**Screening crystals that contain germanium for a chosen density**

The question is which of 11 crystals that contain germanium has a density of 5.405 g/cm³ within 0.200 g/cm³. To answer it, we calculate the density with PET-MAD-S 1.6 in UPET 0.3.1, taking the candidates one by one. To steer the search we use the mean atomic mass, which is already known for every candidate, as shown in the table below.

| candidate | structure | mean atomic mass (u) |
|---|---|---|
| SiGe | Pmma | 50.36 |
| Y4Mg2Ge3Sb | Amm2 | 74.39 |
| Cu2GeS3 | Imm2 | 49.32 |
| Hf2NiPtGe2 | P-4m2 | 126.00 |
| ZrPd3Si3Ge | Pm | 70.92 |
| BaGe | Cmcm | 104.98 |
| GeAs2S4 | Pnma | 50.10 |
| Si2GeSn3 | Imm2 | 80.82 |
| Li8GeSnO8 | Amm2 | 20.83 |
| W2MoSi5Ge | C2 | 75.19 |
| Ge5Pb3 | P3m1 | 123.09 |

Within crystals that contain germanium, earlier results show that a higher density is mostly found together with a higher mean atomic mass, and we let this guide the choice. We start with GeAs2S4, whose density comes out as 3.463 g/cm³. To raise the result, a candidate with a higher mean atomic mass is selected: Y4Mg2Ge3Sb (74.39 u), giving 5.290 g/cm³. That falls within the tolerance, so the search ends here with this crystal after two runs.